## Candidates among crystals of space group P-43m that contain sulfur for a wanted linear thermal expansion coefficient at 300 K

I looked for a linear thermal expansion coefficient at 300 K of 5.9 ×10⁻⁶/K, within 0.3 ×10⁻⁶/K, among 8 crystals of space group P-43m that contain sulfur. Each candidate was calculated in turn, using PBEsol in Quantum ESPRESSO 7.5. Below is what earlier calculations give for the Debye temperature of each candidate.

| candidate | elastic Debye temperature (K) |
|---|---|
| Be4TeS3 | 540.0 |
| ZnHg3S4 | 192.2 |
| Zn3HgS4 | 278.1 |
| NbCu3S4 | 314.6 |
| Na7LiS4 | 354.4 |
| ZnCd3S4 | 244.7 |
| Zn3CdS4 | 309.1 |
| Be4Te3S | 379.1 |

Earlier results for crystals of space group P-43m that contain sulfur show that those with a higher Debye temperature mostly have a larger linear thermal expansion coefficient at 300 K. I used that to pick the next candidate.

Be4Te3S came first, with a result of 7.4 ×10⁻⁶/K. The value was too high, so the next candidate needed a lower Debye temperature. NbCu3S4 has 314.6 K. Its result was 11.7 ×10⁻⁶/K. NbCu3S4 went the wrong way, despite the rule of thumb. Debye temperature clearly isn't the whole story. The search continued. Being too high, the result led to the choice of ZnCd3S4, a crystal with a lower Debye temperature of 244.7 K, which yielded 4.7 ×10⁻⁶/K. Drawing a straight line through the last two points gives a Debye temperature of roughly 256.7 K. Zn3HgS4, at 278.1 K, is the nearest one left. It gave 6.1 ×10⁻⁶/K. That matches 5.9 ×10⁻⁶/K within the tolerance. This is the one. It took four runs.